Tuning the lattice parameter c of Zn2CdHg3O6 (P3m1) by pressure

The aim is to find the pressure that gives Zn2CdHg3O6 (P3m1) a lattice parameter c of 18.15 Å, to within 0.01 Å. Runs with PBEsol in CP2K 2026.2 settle the question. Runs are available only at the following settings: 0, 3, 6, 9 and 12 GPa.

At 0 GPa, the starting point, the result is 18.05 Å. Since the first value, taken at one end of the available settings, was too low, the remaining candidates all lie on a single side. Next comes 6 GPa, and it gives 18.15 Å. The result lies within the tolerance, and the search is finished.